This brief seeks the strain along [100] under uniaxial stress that brings the density of Al3CoCuRu (Amm2) to 6.500 g/cm³ within 0.004 g/cm³, using PBE in GPAW. Calculations are restricted to -2.4, -1.2, 0, +1.2 and +2.4 %, with no values in between.

The first run, at −2.4 %, gives 6.566 g/cm³.

−1.2 % is chosen next because the value is too high and stretching a crystal usually lowers its density. It gives 6.542 g/cm³.

A straight line through the last two runs reaches the target at about +0.9 %. The nearest available setting is +1.2 %, which gives 6.499 g/cm³.

The result is close enough to the target, and no further runs are needed.